The question addressed was at what strain along [010] under uniaxial stress the density of ZrHf2NbN4 (Cmmm) would be 11.129 g/cm³, with a tolerance of 0.020 g/cm³. It was answered by a series of PBEsol calculations in Quantum ESPRESSO 7.5. No settings other than -2.4, -1.2, 0, +1.2 and +2.4 % could be used for the runs.

The search began at 0 %, where the result was 11.029 g/cm³. The current value was too low, and because stretching a crystal usually lowers its density, the search turned to the side this implied. At -2.4 % the result was 11.215 g/cm³. The last two results, joined by a straight line, pointed to roughly -1.3 %. Since -1.2 % was the nearest available setting, the run was made there, giving 11.121 g/cm³. This value satisfied the tolerance set for the target, and the search finished after three runs in total.